At which share of Hf replaced by Zr does the mean nearest-neighbour distance of Hf2TeSe2S (single layer) reach 2.6404 Å, within 0.0010 Å? This was determined by r2SCAN calculations in VASP 6.6.1. Calculations are available only at 0, 25, 50, 75 and 100 %.

The value obtained at 100 %, the starting point, is 2.6626 Å. With the first run at the outermost setting and its value too high, only settings on the opposite side are left to consider. The next run, at 50 %, gives 2.6435 Å. The previous step approached the target without reaching it. A run further along, at 25 %, gives 2.6402 Å. This result is close enough to the target, within the stated tolerance, and the search ends at this point.